Progress report: searching crystals that contain indium for a chosen band gap

The question is which of 12 crystals that contain indium has a band gap of 0.922 eV, within 0.080 eV. We calculate the band gap with WC in GPAW, one candidate at a time.

Below are the values of mean nearest-neighbour distance for all candidates, as obtained in earlier calculations.

\begin{tabular}{lr}
\hline
candidate & mean nearest-neighbour distance (Å) \\
\hline
In2BAsP2 (I-4m2) & 2.33 \\
Al2GaInP4 (Amm2) & 2.39 \\
GaIn3SbAs3 (Pm) & 2.58 \\
HfInAu (half-Heusler) & 2.77 \\
InBO3 (R-3c) & 1.54 \\
GaInCdSiAs4 (I-4) & 2.45 \\
In2CdTe4 (I-4) & 2.80 \\
ZnAlInTe2S2 (C2) & 2.42 \\
InAlN2 (R-3m) & 2.14 \\
In4As3P (I-42m) & 2.58 \\
YInN2 (R-3m) & 2.37 \\
YIn2N3 (P-3m1) & 2.36 \\
\hline
\end{tabular}

Among crystals that contain indium, a larger mean nearest-neighbour distance has mostly gone together with a smaller band gap in earlier results. That trend helps decide which candidate to try next.

For the first candidate, YInN2, the result is 1.681 eV. The target lies lower, so we went to a crystal with a larger mean nearest-neighbour distance: GaIn3SbAs3, at 2.58 Å, which gives 0.000 eV. From a linear estimate through the last two points, the target corresponds to a mean nearest-neighbour distance near 2.46 Å. The closest candidate left is GaInCdSiAs4, at 2.45 Å, which yields 0.209 eV. That is too low, so the next candidate should have a smaller mean nearest-neighbour distance. We chose Al2GaInP4, whose mean nearest-neighbour distance is 2.39 Å, and it gives 1.297 eV. Too high. We therefore moved to a larger mean nearest-neighbour distance and took ZnAlInTe2S2, with 2.42 Å. It yields 0.900 eV. This crystal is the one we were looking for, so the search stops here.